The target is a minimum direct gap of 2.87 eV for MgZn3S4 (P3m1), with an accepted deviation of 0.02 eV. The required thickness of a film with (11-20) faces is found from a series of PBEsol calculations in GPAW 26.7.0. Runs are possible at the following settings only: 3.8, 5.7, 7.7 and 9.6 Å.

Starting at 9.6 Å, the first result is 2.71 eV.

Because the first run was placed at the end of the available range and its value was too low, the search is restricted to the settings on one side. The next run uses 7.7 Å, and 2.82 eV is obtained.

Since the last change brought the value closer but not yet to the target, a run at 5.7 Å, beyond the previous setting, is carried out and yields 2.87 eV.

The search therefore ends, the target of 2.87 eV having been reached within the tolerance after three runs.